Matching a given band gap among crystals of space group Cm

The aim is to find which of 13 crystals of space group Cm has a band gap of 5.196 eV, within 0.200 eV. The band gap is calculated for one candidate at a time with G0W0@PBE in VASP. The crystal structures were relaxed beforehand with PBE, a different method from the one used for these values. The mean atomic mass of each candidate is already known and is listed below.

| candidate | mean atomic mass (u) |
|---|---|
| Al2Ga2AsP3 | 45.16 |
| Sc2AlGaIn2N6 | 41.69 |
| NaZrTiBiO6 | 46.71 |
| InP2N3 | 36.46 |
| GaInN2 | 53.14 |
| Al2Ga3As4P | 59.38 |
| GeSnS2 | 63.86 |
| AlGaO3 | 28.94 |
| Tl3AsSe2S | 125.44 |
| Ga2AsP | 61.34 |
| Y2SiGeO7 | 35.50 |
| Ga6As5P | 68.66 |
| Ge2Pb2TeSe3 | 115.52 |

In selecting candidates, use was made of the observation that crystals of space group Cm with a higher mean atomic mass mostly have a smaller band gap, according to earlier results.

1. Tl3AsSe2S is calculated first and gives 1.448 eV.
2. The value falls short of the target. The next candidate therefore has a lower mean atomic mass: Ga6As5P, at 68.66 u, which gives 1.119 eV.
3. For Ga6As5P, the value departs from the target against the expected trend. This shows that other factors besides the mean atomic mass play a part. The search continues. Since the result is too low, AlGaO3 is chosen next for its lower mean atomic mass of 28.94 u. Its calculated value is 5.207 eV.

Its value lies within the tolerance, and it is thus the crystal sought.